This section searches 9 crystals that contain gallium for one with a minimum direct gap of 1.722 eV, to within 0.090 eV. Candidates are calculated one at a time with PBE in CP2K. The crystal structures used here had been relaxed beforehand with LDA. For all candidates the mean atomic mass is available in advance, as shown below.

| candidate | structure | mean atomic mass (u) |
|---|---|---|
| Lu3GaInN5 | R3m | 77.95 |
| Lu2ScGaO6 | P-6m2 | 56.06 |
| YScGaN3 | P3m1 | 40.93 |
| Al2Ga3InN6 | Cm | 38.50 |
| AlGa2Sb3 | P3m1 | 88.62 |
| YGaBiN3 | P3m1 | 68.27 |
| Ga3AlN4 | Cm | 36.52 |
| AgGaS2 | I-42d | 60.43 |
| ScGaN2 | R-3m | 35.67 |

For crystals that contain gallium, it is known from earlier results that the mean atomic mass and the minimum direct gap mostly move in opposite directions: those with a higher mean atomic mass tend to have a smaller minimum direct gap. This served as a guide in choosing.

Starting with Lu3GaInN5, the calculated minimum direct gap is 1.611 eV. The value falls short of the target, and the search therefore moves to a lower mean atomic mass. For YGaBiN3, with a mean atomic mass of 68.27 u, the result is 0.564 eV. With YGaBiN3, the result moved in the direction opposite to the one suggested by the mean atomic mass. The rule of thumb is thus only approximate, and the search proceeds. Since the result lies below the target, the next candidate should have a lower mean atomic mass. This is YScGaN3, with 40.93 u, and its calculation gives 1.752 eV. This crystal therefore meets the target of 1.722 eV, and no further candidates need to be examined.